# Choice of share of Ni replaced by Rh for a target volume per atom of AlNi2Cu (Pmm2)

We search for the share of Ni replaced by Rh that brings the volume per atom of AlNi2Cu (Pmm2) to 12.0 Å³, within 0.1 Å³, using PBEsol calculations in SIESTA. Results can be obtained for 0, 25, 50, 75 and 100 %, but not for intermediate or other settings.

A first run at 50 % gives 12.3 Å³. The value is too high. With a single run the direction is unclear, so a second run is made at 100 %. It gives 13.2 Å³. A straight line through the two latest results meets the target near 33 %, so 25 % is run next. It gives 11.8 Å³. No available setting reaches the target of 12.0 Å³ within tolerance. The results for the neighbouring settings 25 % and 50 % bracket it, but neither is close enough. The closest is 25 %, with 11.8 Å³, and a straight line between the two results reaches the target at about 35 %.